### Choosing the share of Sb replaced by As that gives GaSb (zinc blende) a target lattice parameter a

Let us find the share of Sb replaced by As at which GaSb (zinc blende) reaches a lattice parameter a of 6.1164 Å, to within 0.0200 Å. We try settings one at a time, calculating each with GPAW at the PBE level. The available settings are limited to 0, 25, 50, 75 and 100 %.

We start at 50 %. The result is 5.9942 Å. Too low so far. To see which way the value moves, we make a second run at 100 %, which gives 5.7692 Å. A straight line through the last two runs reaches the target at about 23 %. The nearest available setting is 25 %, and it gives 6.1031 Å. This is within the tolerance, so the search ends here.